# Selecting from crystals of space group Cmmm by their density

Which of 8 crystals of space group Cmmm has a density of 14.35 g/cm³, within 0.30 g/cm³? We calculate the density for one candidate at a time with PBEsol+D3 in GPAW 26.7.0.

The table below lists the known mean atomic mass of each candidate.

| candidate | mean atomic mass (u) |
|---|---|
| WMo | 139.9 |
| TaW | 182.4 |
| CuPd | 85.0 |
| TiNb | 70.4 |
| TiW | 115.9 |
| NbRu | 97.0 |
| Ge | 72.6 |
| TiSi | 38.0 |

Within crystals of space group Cmmm, earlier results show the mean atomic masses and densities mostly rising together, with a higher mean atomic mass usually meaning a higher density. This is what guides our choice.

The first candidate is NbRu, and its density comes out as 10.80 g/cm³. That is too low, so next comes a crystal with a higher mean atomic mass: TiW, whose mean atomic mass is 115.9 u. It gives 12.66 g/cm³. The straight line through the last two results meets the target at a mean atomic mass of about 133.1 u, so WMo, with 139.9 u, comes next. It gives 15.34 g/cm³. No untried candidate has a mean atomic mass between 115.9 u and 139.9 u, which is where the results so far and the search rule place the wanted crystal. The search therefore closes here, after three runs, with WMo's 15.34 g/cm³ as the closest result.